Among 14 crystals that contain lead, which one has a maximum zone-centre phonon frequency without LO shift of 777 cm⁻¹ to within 30 cm⁻¹? I find out by calculating candidates one by one with PBE, in VASP 6.6.1. For each candidate, the table gives its volume per atom from earlier calculations.

<table>
<tr><th>candidate</th><th>volume per atom (Å³)</th></tr>
<tr><td>BaSrSnPbO6 (I-4)</td><td>15.0</td></tr>
<tr><td>PbBrCl (P4/nmm)</td><td>31.7</td></tr>
<tr><td>HfAl2PbO6 (P4/mmm)</td><td>10.4</td></tr>
<tr><td>Ba2PbP2 (P-4m2)</td><td>34.0</td></tr>
<tr><td>PbTiO3 (P4mm)</td><td>14.1</td></tr>
<tr><td>CaTi2PbO6 (Pmm2)</td><td>13.6</td></tr>
<tr><td>HgPb3Se4 (R-3m)</td><td>28.6</td></tr>
<tr><td>Li2PbSbN (P4/mmm)</td><td>18.3</td></tr>
<tr><td>Pb2TeSe (P-4m2)</td><td>44.9</td></tr>
<tr><td>CaPbTe2 (P4/mmm)</td><td>34.2</td></tr>
<tr><td>FePb2H6 (Fm-3m)</td><td>11.3</td></tr>
<tr><td>PbZrO3 (Amm2)</td><td>15.0</td></tr>
<tr><td>Pb5SeS4 (R-3m)</td><td>27.7</td></tr>
<tr><td>MgPbO3 (R3c)</td><td>12.6</td></tr>
</table>

Earlier results for crystals that contain lead show that those with a larger volume per atom mostly have a lower maximum zone-centre phonon frequency without LO shift, and I use this to guide the choice. The first candidate is PbZrO3, and its maximum zone-centre phonon frequency without LO shift comes out as 531 cm⁻¹. Since the result lies below the target, I choose a candidate with a smaller volume per atom. It is FePb2H6 (11.3 Å³), and the result is 1605 cm⁻¹. On a straight line through the last two results the target lies at a volume per atom of about 14.2 Å³, so I go to PbTiO3, which comes nearest among the rest at 14.1 Å³. It yields 750 cm⁻¹. The search is complete after three runs, since this is the crystal sought.